The question in this section is which of 10 films with (10-10) faces has a surface energy of 2.751 J/m², to within 0.070 J/m². The surface energy was calculated one candidate at a time with PET-OMat-S in UPET.

The mean nearest-neighbour distance of each candidate is already known from earlier calculations and is listed in the table below.

\begin{tabular}{lrrr}
\hline
candidate & crystal structure & film & mean nearest-neighbour distance (Å) \\
\hline
Hf2S(10-10) & P6\_3/mmc & 5.9 Å & 2.55 \\
Nb2C(10-10) & CdI2 type & 8.1 Å & 2.16 \\
CoSn(10-10) & P6/mmm & 15.1 Å & 2.58 \\
Hf2AlN(10-10) & P6\_3/mmc & 13.7 Å & 2.38 \\
Co3Mo(10-10) & P6\_3/mmc & 4.4 Å & 2.43 \\
CoNi2Si6(10-10) & P-3m1 & 13.2 Å & 2.30 \\
ThInNi(10-10) & P-62m & 6.3 Å & 2.78 \\
BeO(10-10) & wurtzite & 9.3 Å & 1.60 \\
Sr4Se3S(10-10) & R-3m & 5.0 Å & 2.93 \\
Cu2Ag(10-10) & P-3m1 & 7.0 Å & 2.54 \\
\hline
\end{tabular}

In earlier results for films with (10-10) faces, the mean nearest-neighbour distance and the surface energy mostly move in opposite directions, with a larger mean nearest-neighbour distance going with a lower surface energy, and this guided the choice.

1. The calculation for ThInNi(10-10), the first candidate, gives 1.244 J/m².
2. Since the result is too low, I moved to Nb2C(10-10), whose mean nearest-neighbour distance is smaller at 2.16 Å, and this gives 2.743 J/m².

This lies close enough to the target of 2.751 J/m², so the search ended with this crystal after two runs.